Among 12 films with (11-20) faces, one with a surface energy of 0.5 J/m², within 0.1 J/m², is sought. Each candidate gets its own PBEsol calculation in VASP.

Earlier calculations give the mean nearest-neighbour distance of every candidate:

```
candidate	crystal structure	film	mean nearest-neighbour distance (Å)
Ge4SnTe4Se(11-20)	R3m	6.3 Å	2.6598
Al3InN4(11-20)	P3m1	6.4 Å	1.8610
SnPbSeS(11-20)	R3m	8.4 Å	2.6953
ZrWN2(11-20)	P-6m2	3.6 Å	2.0380
AlCu(11-20)	WC type	9.7 Å	2.4812
ZnCdSe2(11-20)	P3m1	4.1 Å	2.4209
AlGa3AsP3(11-20)	R3m	3.9 Å	2.3048
TiVCN(11-20)	R3m	7.4 Å	1.9572
NiCu(11-20)	WC type	6.2 Å	2.3844
Al2Ga2InP5(11-20)	R3m	5.9 Å	2.3572
AlGa2Sb2P(11-20)	P3m1	8.4 Å	2.4967
LiInO2(11-20)	R-3m	4.8 Å	2.0091
```

Earlier results for films with (11-20) faces show that those with a larger mean nearest-neighbour distance mostly have a lower surface energy. This guides the choice. ZrWN2(11-20) is calculated first and gives 1.5 J/m². The value lies above the target. A larger mean nearest-neighbour distance is called for, and Al2Ga2InP5(11-20), at 2.3572 Å, gives 0.9 J/m². A linear estimate from the last two results points to a mean nearest-neighbour distance near 2.5700 Å. The closest remaining candidate is AlGa2Sb2P(11-20), at 2.4967 Å, which gives 0.5 J/m². The search ends here, with this crystal as the answer.